This section determines the strain along [100] under uniaxial stress at which InAu6Sb (Pmm2) has a transverse strain of 1.373 %, to within 0.100 %, using r2SCAN calculations in the unnamed plane-wave code. Only a fixed set of settings could be run, namely -3, -1.5, +1.5 and +3 %.

The first run, at −1.5 %, gave 0.639 %. The last result was too low, and because a crystal that is stretched in one direction usually shrinks across it, the following run used −3 %. It returned 1.430 %. This falls within the tolerance, and the search was complete.